The goal is a volume per atom of 10.6 Å³, within 0.8 Å³. The candidates are 11 crystals with the zinc-blende structure. We calculate them one after the other with RPBE, using the unnamed code. Each candidate has a known mean atomic mass. You find it in the following table.

```
candidate  mean atomic mass (u)
HgS                      116.33
GaN                       41.87
BP                        20.89
CdS                       72.23
SiC                       20.05
ZnS                       48.72
CuI                       95.22
BN                        12.41
AlN                       20.49
HgSe                     139.78
InP                       72.90
```

Earlier results for crystals with the zinc-blende structure show a pattern. Those with a higher mean atomic mass mostly have a larger volume per atom. This guides our choice.

For CdS, the first candidate, the volume per atom is 27.1 Å³. The value is above the target. So the next crystal should have a lower mean atomic mass. BN has 12.41 u, and it gives 6.0 Å³. The linear estimate for the mean atomic mass is about 25.45 u. No crystal left matches it exactly. BP comes closest with 20.89 u and gives 12.0 Å³. A linear estimate from the last two results gives a mean atomic mass of about 18.91 u. Among the crystals left, SiC is nearest, at 20.05 u. It gives 10.7 Å³. This matches the target of 10.6 Å³. The search ends here.